**LiAuO (Fddd): setting the lattice parameter b by varying the pressure**

At which pressure does the lattice parameter b of LiAuO (Fddd) come to 8.32 Å, within 0.05 Å? This was determined from PET-MAD-S 1.6 calculations in UPET. Runs can only be performed at the following settings: 0, 5, 10, 15 and 20 GPa.

A first calculation was made at 5 GPa, giving 7.99 Å.

The value so far is too low. Since pressure usually shortens the lattice parameters, the next run uses 0 GPa, which gives 8.31 Å. The target of 8.32 Å is thus met within tolerance, and the search stops here.